Among 11 films with (11-20) faces, we look for one whose ionisation energy lies within 0.1 eV of 4.0 eV. The calculations use VASP 6.6.1 at the HSE06 level, one candidate at a time. Before these calculations, all structures had been relaxed with PBEsol. Values of band gap from earlier calculations are available for all candidates:

```
candidate         crystal structure             film  band gap (eV)
Ge2SnSe3(11-20)                P3m1            4.0 Å          1.552
Zn2TeS(11-20)                  P3m1            8.1 Å          2.973
HgZnTe2(11-20)                 P3m1            8.9 Å          2.043
Mg4SiGe(11-20)                 R-3m            9.0 Å          0.943
Al3In2P5(11-20)                 R3m            6.0 Å          1.184
Cd2SeS(11-20)                  P3m1            6.3 Å          2.865
AlGaPN(11-20)                  P3m1            7.0 Å          2.029
Si3Ge2Sn(11-20)                P3m1  6.0 Å, H-capped          2.120
CaMgTe2(11-20)                 P3m1           11.8 Å          3.244
Si(11-20)                  P6_3/mmc  5.7 Å, H-capped          2.951
Mg4TeSeS2(11-20)               P3m1            8.4 Å          3.361
```

The choice of candidate is guided by earlier results for films with (11-20) faces: in these, the band gap and ionisation energy mostly rise together, so a larger band gap points to a higher ionisation energy.

First, Si3Ge2Sn(11-20) is calculated, giving 5.2 eV.

Too high. The next choice is Mg4SiGe(11-20), whose band gap of 0.943 eV is smaller, and it yields 4.0 eV.

As this falls within the tolerance, the search ends with this crystal after two runs.